At which pressure does the volume per atom of CrCd2O4 (I4/mmm) come to 11.734 Å³? We accept results within 0.050 Å³. The calculations use PET-OMat-S in UPET. The runs are limited to 0, 5, 10 and 15 GPa.

The first run is at 0 GPa. It gives 12.092 Å³.

The result was too high, so the setting had to change. From physics, pressure lowers the volume per atom. This points to 10 GPa, which gave 11.400 Å³.

We draw a straight line through the last two results. It meets the target at about 5.2 GPa. So we run at 5 GPa, the closest available setting, and get 11.716 Å³.

So the target of 11.734 Å³ is met within the tolerance. It took three runs.